Finding the pressure that gives InCu3PdBi (P-6m2) a target density

We ask at which pressure the density of InCu3PdBi (P-6m2) reaches 9.973 g/cm³, within 0.040 g/cm³. We answer this with PBE calculations in VASP. Calculations are available only at 0, 2, 4 and 8 GPa.

The initial setting is 0 GPa. It yields 9.749 g/cm³. The current result is too low. It is known that pressure raises the density. This points to 2 GPa, which yields 9.964 g/cm³. With this result inside the tolerance, the search stops.